At which thickness of a film with (11-20) faces does the electron affinity of CdTe (wurtzite) reach 3.860 eV, within 0.020 eV? HSE06@PBE calculations in GPAW are used to find out. The calculations start from structures that had already been relaxed with PBE. The accessible settings are limited to 7, 9.3, 11.7 and 14 Å.

A first calculation at 7 Å returns 3.519 eV.

Too low a value from the first run, made at the outermost setting, leaves one side to search. Running 11.7 Å next yields 3.764 eV.

The last step went the right way but not far enough. Going further, to 14 Å, gives 3.865 eV.

With the result this close to 3.860 eV, within the tolerance, no further runs are needed. The search took three runs.